Target band gap search across crystals of three elements

This search covers 9 crystals of three elements. The aim is a band gap of 1.6 eV, within 0.1 eV, calculated with HSE03 in the unnamed code, one crystal after another. The structures come from an earlier relaxation with PBEsol, a different method from the one used here.

We already have the mean atomic mass of each candidate, listed here:

| candidate | mean atomic mass (u) |
|---|---|
| MgZnO2 (P-4m2) | 30 |
| Ta3NbO8 (Cm) | 64 |
| Y2Si2O7 (C2/m) | 31 |
| Sc2AlN3 (P-3m1) | 26 |
| Sc2GaN3 (P-3m1) | 34 |
| NbBiO4 (Cmmm) | 61 |
| ZnIn2O4 (spinel) | 51 |
| BaMnSb2 (I4/mmm) | 109 |
| CeNiAs (P6_3/mmc) | 91 |

Within crystals of three elements, earlier results show that a higher mean atomic mass mostly means a smaller band gap. The search relies on this rule for these crystals only. The calculation for BaMnSb2, our first pick, gives 0.0 eV. We need a higher value and turn to CeNiAs, with a lower mean atomic mass of 91 u. It returns 0.0 eV. That is too low, so we move to a crystal with a lower mean atomic mass: Ta3NbO8, at 64 u. It gives 0.0 eV. The result lies below the target. Next is Sc2GaN3, whose mean atomic mass is lower (34 u), and it yields 1.5 eV. This is the crystal we want, and the search ends.